The goal is to find, among 12 crystals that contain tin, a crystal whose band gap is 1.6 eV to within 0.1 eV. The band gap was computed with PBE0 in VASP, candidate by candidate. The atomic positions and cells were relaxed with r2SCAN first, and the calculations here were run on those structures. These are the candidates, along with their mean atomic mass, which is already known:

```
candidate	structure	mean atomic mass (u)
Mg2Ag4GeSnSe8	C2	81.4
ZrPtSn2Se8	C2/m	96.3
Hf2GeSnO8	Cm	56.4
HfSnSe2S2	C2	86.5
ZnSnSb2	I-42d	106.9
Ba2TiSnO6	Amm2	53.7
ZrSnO4	I4_1/a	45.7
TiSnO3	Amm2	42.9
Ti4PdPt3Sn4	P-43m	113.2
TiSi2SnO8	Pmmm	29.2
SrSnO3	I4/mcm	50.9
CdCu2SnSe2S2	C2	72.5
```

For crystals that contain tin, earlier results suggest that those with a higher mean atomic mass mostly have a smaller band gap. That helps narrow down which candidate to try.

The first candidate is TiSi2SnO8, and its band gap comes out at 3.7 eV.

Too high. Moving to a higher mean atomic mass, the next candidate is CdCu2SnSe2S2 (72.5 u), which gives 1.6 eV.

It's within the tolerance, so this is the one. Total: two runs.